The aim is the biaxial strain in the (001) plane at which LiSiBO4 (I-4) has a band gap of 6.350 eV, to within 0.008 eV. Calculations use PBEsol in VASP 6.6.1. The choice is limited to -0.8, 0, +0.8 and +1.6 %, since calculations are possible at these settings and at no others.

The first run, at 0 %, gives 6.461 eV.

Since the result is too high and a single run says nothing about direction, -0.8 % is tried next. The result is 6.511 eV.

Drawing a straight line through the last two results puts the target near +1.78 %. The run at +1.6 %, the nearest setting, gives 6.354 eV.

That result is within the tolerance, and the search stops after three runs.